Finding the biaxial strain in the (001) plane at which SiC3 (P-4m2) reaches a target in-plane stress

At which biaxial strain in the (001) plane does the in-plane stress of SiC3 (P-4m2) come to 5.15 GPa, within 1.00 GPa? This was determined from PBEsol calculations in SIESTA. Within this study, runs can be made at -2, -1, +1 and +2 % and at no other setting.

The first run, at -2 %, gives -12.78 GPa. At this stage the result was too low. It is known that more stretching needs more tensile stress, so +1 % was chosen next, giving 5.84 GPa. No further settings were tried, as this value falls within the tolerance. The search thus required two runs. Between the runs, interpolation places 5.15 GPa at about +0.89 %.